**Finding the biaxial strain in the (0001) plane that gives Zr6NiTe2 (P-62m) a target volume per atom**

Using Quantum ESPRESSO at the PBEsol level, we searched for the biaxial strain in the (0001) plane giving Zr6NiTe2 (P-62m) a volume per atom of 21.12 Å³, within 0.04 Å³. Calculations can only be run at the following settings: 0, +1.2, +2.4 and +3.6 %.

A first calculation at 0 % yields 20.59 Å³. Because stretching a crystal usually gives it more volume, a result that is too low calls for a move towards +1.2 %. That run gives 20.88 Å³. The last two points, joined by a straight line, meet the target at about +2.2 %. We used +2.4 %, the nearest setting, which gives 21.14 Å³. That falls within the tolerance, which ends the search after three runs.